# Searching among crystals that contain selenium for a prescribed effective hole mass

We seek, among 13 crystals that contain selenium, a crystal with an effective hole mass of 0.78 mₑ to within 0.04 mₑ. Each candidate is calculated in turn with r2SCAN+D3(BJ), using VASP. Previous calculations have already established the minimum direct gap of the candidates, and these values are listed here.

```
candidate    structure  minimum direct gap (eV)
GaIn3Se3S           Cm                    0.950
GaInTeSe        P6_3mc                    0.387
In4TeSeS2           Cm                    1.004
Ga4TeSe3            Cm                    1.131
ZrHfSnSe6         P3m1                    1.331
Sn4TeSe4S3        P3m1                    1.031
In8TeSe4S3        P3m1                    0.582
Ga8Te2Se3S3         Cm                    1.301
SeI2            rutile                    1.163
SiSnSe3S          P3m1                    1.333
W4Se7S              Cm                    1.559
TiSn2SeS5         P3m1                    0.439
ScSiSe3            R-3                    1.593
```

In earlier results for crystals that contain selenium, the minimum direct gap and the effective hole mass have mostly risen together, so that a larger minimum direct gap points to a larger effective hole mass. This serves as a guide for the search.

The search starts with ZrHfSnSe6, and the result is 0.30 mₑ. As the last result is too low, we move to ScSiSe3, whose minimum direct gap is larger at 1.593 eV, and obtain 2.21 mₑ. The last two results, read as a straight line, place the target at a minimum direct gap of about 1.397 eV. This points to SiSnSe3S, the nearest of the remaining candidates at 1.333 eV, which gives 0.52 mₑ. To raise the result, a crystal with a larger minimum direct gap is chosen, namely W4Se7S at 1.559 eV, and it yields 0.80 mₑ. The value lies within the tolerance, so this is the crystal the search was meant to find.